9 crystals of two elements are candidates. Target minimum direct gap: 3.576 eV, within 0.100 eV. Each is calculated in turn with RPBE in the unnamed code.

Mean nearest-neighbour distance for each candidate, from earlier calculations:

```
candidate,mean nearest-neighbour distance (Å)
AlAs (wurtzite),2.50
MnTe (NiAs type),2.92
LaAs (P6_3/mmc),3.04
BAs (zinc blende),2.10
ZrO2 (I4_1/amd),2.10
AlAs (zinc blende),2.50
ZrO2 (P4_2/mnm),2.13
ZrO2 (Pca2_1),2.08
LaAs (zinc blende),2.98
```

Among crystals of two elements, a larger mean nearest-neighbour distance has mostly gone with a smaller minimum direct gap in earlier results. The choice follows this.

The first candidate, LaAs (zinc blende), gives 1.584 eV.

That is too low, so the next candidate has a smaller mean nearest-neighbour distance: AlAs (wurtzite), with 2.50 Å. It gives 1.713 eV.

The result is too low, so ZrO2 (Pca2_1) follows, its mean nearest-neighbour distance smaller at 2.08 Å. Result 4.050 eV.

The last two results, joined by a straight line, reach the target at a mean nearest-neighbour distance of approximately 2.17 Å. The next candidate is therefore ZrO2 (P4_2/mnm) (2.13 Å), giving 3.580 eV.

Done: ZrO2 (P4_2/mnm) gives 3.580 eV, in four runs.